The search concerns 11 crystals that contain germanium. The aim is to find one with a mean nearest-neighbour distance of 2.49 Å ± 0.03 Å, calculating the candidates one at a time with r2SCAN in VASP.

Known values of mean atomic mass for the candidates are listed below.

| candidate | mean atomic mass (u) |
|---|---|
| Ge2SnC3 (P3m1) | 50.0 |
| HfNiGe (Pnma) | 103.3 |
| Pd2SiGe (Pmma) | 78.4 |
| Si4Ge4SnC (Imm2) | 53.4 |
| GeS2 (I-42d) | 45.6 |
| Si3Ge2SnC2 (Amm2) | 46.5 |
| Pt3W2Ge (Cm) | 170.9 |
| SiGeO4 (Pmma) | 27.5 |
| Ge3P4 (P-43m) | 48.8 |
| Nb5Ge3 (I4/mcm) | 85.3 |
| TiGeSn2Se4S4 (C2) | 66.8 |

Among crystals that contain germanium, a higher mean atomic mass has mostly gone with a larger mean nearest-neighbour distance in earlier results. The choice of candidates follows this.

Pt3W2Ge is calculated first and gives a mean nearest-neighbour distance of 2.66 Å. To bring the value down, a candidate with a lower mean atomic mass is taken: HfNiGe, at 103.3 u. The result is 2.50 Å. This crystal is the one sought, and the search ends.